# Screening of crystals of space group R3m for effective hole mass

Which of 14 crystals of space group R3m has an effective hole mass of 0.211 mₑ, within 0.040 mₑ? The effective hole mass is calculated for one candidate at a time with PBE in CP2K.

For each candidate, the minimum direct gap from earlier calculations is as follows.

```
candidate   minimum direct gap (eV)
Tl3AsS3                       1.262
Zn7Te5Se2                     0.477
CsLiICl                       3.643
ScAgSe2                       1.435
Al2CS                         1.861
BaTiS3                        1.199
Mg5Te3Se2                     1.713
AlGa3As2P2                    0.894
Si6GeC7                       3.258
Zn2Cd2HgS5                    0.584
CdPbTe2                       1.286
Al2SbP                        0.331
ScZn3InO6                     1.256
ZnAlInS4                      1.297
```

Among crystals of space group R3m, a larger minimum direct gap has mostly gone with a larger effective hole mass in earlier results. The choice of candidates follows this rule.

Starting with CsLiICl, the result is 1.167 mₑ. Too high, so the search turns to a smaller minimum direct gap, choosing ScAgSe2 (1.435 eV), which gives 0.325 mₑ. A straight line through the last two results puts the target at a minimum direct gap of about 1.136 eV. Of those left, BaTiS3 comes nearest (1.199 eV) and gives 0.529 mₑ. With BaTiS3 the result moved away from the target, so minimum direct gap is an imperfect guide. To lower the result, Zn7Te5Se2, with a smaller minimum direct gap of 0.477 eV, is calculated next: 0.195 mₑ. The search ends here, as this crystal fulfils the requirement.